We look for a crystal among 10 crystals with the cubic perovskite structure whose elastic constant C11 is 366.8 GPa, to within 10.0 GPa. Each candidate is calculated separately with PET-MAD-S 1.6, using UPET. Earlier calculations already give the mean nearest-neighbour distance for every candidate. These values are collected in the following table.

| candidate | mean nearest-neighbour distance (Å) |
|---|---|
| KTaSe3 | 2.751 |
| NaMoO3 | 2.092 |
| CaMoO3 | 2.126 |
| CsCdF3 | 2.422 |
| CsSnF3 | 2.560 |
| BaCuF3 | 2.283 |
| MoPbO3 | 2.160 |
| SrSnO3 | 2.199 |
| NaMoN3 | 2.135 |
| SrHfO3 | 2.228 |

To guide the choice, we rely on a trend seen in earlier results for crystals with the cubic perovskite structure: where the mean nearest-neighbour distance is larger, the elastic constant C11 is mostly lower.

Run 1: SrSnO3, which gives 322.2 GPa. The result is below the target. We therefore choose a candidate with a smaller mean nearest-neighbour distance, namely CaMoO3 (2.126 Å), and obtain 344.7 GPa. The value falls short of the target. A candidate with a smaller mean nearest-neighbour distance is NaMoO3 (2.092 Å), and its result is 369.5 GPa. This value matches the target of 366.8 GPa, so the crystal is the one sought, and we stop here.